A search was made for the share of Se replaced by Te at which the band gap of GaSe (R3m) equals 0.859 eV to within 0.040 eV, using HISS+SOC as implemented in the unnamed plane-wave code. The atomic positions and cell shapes had been optimized beforehand with rVV10. Calculations are available only at 0, 25, 50, 75 and 100 %, so the search is confined to these settings.

At 0 %, the initial run yields 1.648 eV. With the first run placed at one end of the range of settings and its result too high, the remaining candidates all lay on one side, and the following run, at 50 %, gave 1.161 eV. A straight line through the last two results reaches the target at about 81 %. The nearest available setting is 75 %, which gives 0.883 eV. This is close enough to the target of 0.859 eV, and the search ended after three runs.